**Finding a target effective hole mass among crystals of three elements**

Which of 10 crystals of three elements has an effective hole mass of 0.29 mₑ, within 0.03 mₑ? I calculated the effective hole mass with r2SCAN+rVV10 in VASP, one candidate at a time. The crystal structures come from an earlier relaxation with PBEsol.

Values of the minimum direct gap from earlier calculations are available for all candidates. They are listed here.

```
candidate	structure	minimum direct gap (eV)
LiSbTe2	P-3m1	1.0
SrWSe4	I4_1/a	0.9
SrLiP	P-62m	1.6
Al2AsP	R3m	2.5
AlGa5As6	P3m1	1.0
ScAlN2	R-3m	3.1
SiGe5N8	R-3m	2.7
AlGa5P6	P3m1	1.8
NaReO4	I4_1/a	3.8
AlGa5N6	P3m1	2.6
```

I relied on a trend seen in earlier results for crystals of three elements: where the minimum direct gap is larger, the effective hole mass is mostly larger as well.

I started with ScAlN2, which gives 0.49 mₑ.

That is too high, so I turned next to a crystal with a smaller minimum direct gap: SiGe5N8, whose minimum direct gap is 2.7 eV. It gives 0.76 mₑ.

Against the rule of thumb, SiGe5N8 took the result further from the target. The minimum direct gap alone does not decide the outcome, and the search goes on. Since the result is too high, the next candidate has a smaller minimum direct gap. I chose Al2AsP (2.5 eV), which gives 0.34 mₑ.

The result lies above the target, so the next candidate was AlGa5P6, with a smaller minimum direct gap of 1.8 eV. Its result is 0.30 mₑ.

This is the crystal sought, with a value that matches 0.29 mₑ within the tolerance.